Out of 12 crystals that contain oxygen, which one comes to a shear modulus of 12 GPa, within 2 GPa? We check the candidates one after another with SevenNet-l3i5 in SevenNet. The table below collects the formation energy of each candidate, taken from earlier calculations.

```
candidate,structure,formation energy (eV/atom)
Al2GaInCu4O8,C2/m,-1.6119
Li4ZrTiO6,C2,-2.6578
LaScAl2O6,P4/mmm,-3.0663
PbTiO3,cubic perovskite,-2.2857
GaSbO4,P3_121,-1.3941
Gd4LuSc3O12,P-1,-3.5149
BaSrTa2O6,P4/mmm,-2.8668
SrZrHfPbO6,Pm,-2.8896
ZrHfGe2O8,Pm,-2.4296
Ba2CeNbO6,P4/mmm,-2.9234
Ba2SrNb3O9,Cmmm,-2.7631
HfZn2SiO6,R3,-2.3121
```

The choice is guided by a pattern seen earlier in crystals that contain oxygen. Those whose formation energy is higher mostly have a lower shear modulus.

Li4ZrTiO6 goes first, and its shear modulus comes out at 59 GPa. The value lies above the target. A crystal with a higher formation energy should help, so GaSbO4 (-1.3941 eV/atom) is next, giving 12 GPa. That settles it: this crystal is the one we were after.